Search among films that contain palladium for a target maximum atomic spin moment

The aim is to find, among 12 films that contain palladium, one with a maximum atomic spin moment of 3.250 μB, within 0.090 μB. Candidates are calculated one by one with PBE in GPAW 26.7.0. Geometries were taken from a prior relaxation with PBEsol. The table lists the density of states near the Fermi level of every candidate, taken from earlier calculations.

| candidate | crystal structure | film | DOS within 0.2 eV of the Fermi level (states/eV per atom) |
|---|---|---|---|
| NiPdPt3(100) | – | 8 Å, Ni at the surface | 1.705 |
| Co3Pd2Pt(11-20) | – | 8 Å, Pt at the surface | 1.251 |
| FeCo3Pd2(11-20) | – | 8 Å, Fe at the surface | 1.063 |
| NiPd(100) | – | 13 Å, Pd at the surface | 1.539 |
| Ni3AuPd2(100) | – | 13 Å, Au at the surface | 1.375 |
| FePd(11-20) | R-3m | 6.7 Å | 0.982 |
| Co3CuPd2(11-20) | – | 8 Å, Cu at the surface | 1.026 |
| Co3Ag2Pd(11-20) | – | 8 Å, Pd at the surface | 1.075 |
| CoPd(111) | – | 9 Å, Co at the surface | 1.372 |
| PdPt3Ru(100) | – | 8 Å, Ru at the surface | 1.516 |
| FePd3(111) | Cu3Au type | 8.8 Å | 0.793 |
| CoAu3Pd(100) | – | 8 Å, Co at the surface | 0.832 |

Trend from earlier results, limited to films that contain palladium: higher density of states near the Fermi level, mostly smaller maximum atomic spin moment. Candidates are picked accordingly.

The first candidate is CoPd(111), with a calculated maximum atomic spin moment of 2.021 μB. The result falls short of the target. Next is a crystal with a lower density of states near the Fermi level, FePd(11-20) (0.982 states/eV per atom), which gives 2.990 μB. A straight line through the last two results puts the target at a density of states near the Fermi level of about 0.877 states/eV per atom. Of the remaining candidates, CoAu3Pd(100) comes nearest, with 0.832 states/eV per atom. It gives 1.933 μB. The result for CoAu3Pd(100) lies further from the target, although the density of states near the Fermi level suggested otherwise. The search continues with this in mind. Since the value is below the target, a candidate with a lower density of states near the Fermi level follows: FePd3(111), at 0.793 states/eV per atom. Result: 3.210 μB. The target value 3.250 μB is met by this crystal, and the search stops.